## Target minimum direct gap across crystals of space group P3m1

Target: a minimum direct gap of 0.72 eV, within 0.10 eV. Candidates: 11 crystals of space group P3m1. Method: r2SCAN in GPAW, one candidate per run. Structures come from a prior relaxation with PBEsol.

For guidance, the mean atomic mass of each candidate is given here.

```
candidate   mean atomic mass (u)
Zn5HgS6                     60.0
Cd6TeSe3S2                  91.9
GaInN2                      53.1
ZnSiN2                      30.4
YAl5N6                      25.7
ScAlN2                      25.0
Si4PbC5                     38.0
AlIn2As3                    80.2
LuAlP2                      66.0
GaAlP2                      39.7
AlGa3Sb4                    90.4
```

Earlier results for crystals of space group P3m1 show that a higher mean atomic mass mostly goes with a smaller minimum direct gap. This guides the choice.

The search starts with ScAlN2, which gives 3.69 eV. This is too high, so the next candidate has a higher mean atomic mass: Cd6TeSe3S2, at 91.9 u. It gives 0.30 eV. The last two results, joined by a straight line, place the target at a mean atomic mass of about 83.6 u. AlIn2As3, at 80.2 u, is nearest and gives 0.72 eV. This crystal is the one sought, and the search ends.